Among 11 crystals of space group R-3m, one is sought whose volume per atom equals 10.54 Å³ to within 0.60 Å³. Candidates are calculated one by one with PET-OMAD-S in UPET. For all candidates, the mean atomic mass is known in advance. The values are as follows.

```
candidate   mean atomic mass (u)
Pb2SeS                       131
BaGe3                         89
LiN3                          12
AgRu                         104
ZrHfS4                        66
Zr4MoC5                       52
WMo3                         118
Ba2AsCl                       96
NiCu3                         62
Ba2CuBrO2                     75
La2ZnAg4Pb                   123
```

For crystals of space group R-3m, earlier results indicate that the volume per atom is mostly larger where the mean atomic mass is higher. This serves as a guide. For the first candidate, Ba2AsCl, the calculated volume per atom is 35.43 Å³. Since the value is too high, the search moves to a lower mean atomic mass. LiN3, with 12 u, gives 10.82 Å³. This crystal is the one sought, and the search ends.